For SiGe3 (R3m), the ionisation energy should come to 4.58 eV, within 0.01 eV. Calculations with LDA in the unnamed plane-wave code determine the thickness of a hydrogen-capped film with (11-20) faces needed. Calculations are available only at the following settings: 5.9, 7.9, 9.8 and 11.8 Å.

Starting at 5.9 Å, the run gives 4.72 eV.

Starting at an extreme setting gave a value above the target. The remaining candidates therefore all lie on one side, and 7.9 Å is tried next. The result is 4.58 eV.

Here the result meets the tolerance, and the search ends.